## The share of Si replaced by Ge at which NiSi2 (fluorite) reaches the wanted volume per atom

We looked for the share of Si replaced by Ge that brings the volume per atom of NiSi2 (fluorite) to 13.6 Å³, with a tolerance of 0.1 Å³, using LDA in Quantum ESPRESSO. Only the settings 0, 37.5, 50, 75 and 100 % were possible for the runs.

At 50 %, the result is 13.8 Å³. This is too high, and one run cannot tell us which way to go, so we tried 100 % next. It gives 14.8 Å³. Following a straight line through the two latest points, the target should be at roughly 40 %. At 37.5 %, the closest setting available, we get 13.6 Å³. This meets the target of 13.6 Å³ within the tolerance, which ends the search.